**Searching among crystals of four elements for a chosen effective hole mass**

We seek a crystal with an effective hole mass of 0.667 mₑ, within 0.100 mₑ, among 8 crystals of four elements. Each candidate is calculated in turn with PBEsol, using VASP. The geometries used here come from an earlier relaxation with PBE. The table below lists the band gap for each candidate. These values come from earlier calculations.

| candidate | structure | band gap (eV) |
|---|---|---|
| CaZnPt3O8 | R3m | 1.345 |
| Li4CuAgSb2 | R3m | 0.376 |
| YSc4GaN6 | C2 | 0.428 |
| Na4SiGeO6 | Cm | 3.179 |
| La2ScAlO6 | P4/mmm | 2.825 |
| CsCdIF2 | Pmmm | 2.048 |
| Mg4Cu4AsP3 | P-43m | 0.458 |
| Al4SbAsP2 | Cm | 0.724 |

Earlier work on crystals of four elements links the band gap to the effective hole mass. Where the band gap is larger, the effective hole mass is mostly larger as well. This guides the selection. First, Al4SbAsP2 is examined. Its effective hole mass is 0.246 mₑ. Since the result is too low, a candidate with a larger band gap is chosen. CsCdIF2 has a band gap of 2.048 eV and gives 0.704 mₑ. This crystal is therefore the one sought, and the search ends.